Finding the strain along [001] under uniaxial stress at which Sc2O3 (C2/m) has a given mean nearest-neighbour distance

Find the strain along [001] under uniaxial stress for which the mean nearest-neighbour distance of Sc2O3 (C2/m) equals 2.0864 Å, within 0.0005 Å. The calculations use MACE-MPA-0 and run in MACE. Calculations are available only at 0, +1.5, +3 and +4.5 %.

The first run is at 0 %. It gives 2.0879 Å. Step 2. The value from the first run is too high. That run used an end setting, so all remaining settings lie on one side of it. We take +1.5 % next. The result is 2.0863 Å.

This value is close enough to the target of 2.0864 Å. The search stops here. For exactly 2.0864 Å, interpolation between the runs gives about +1.41 %.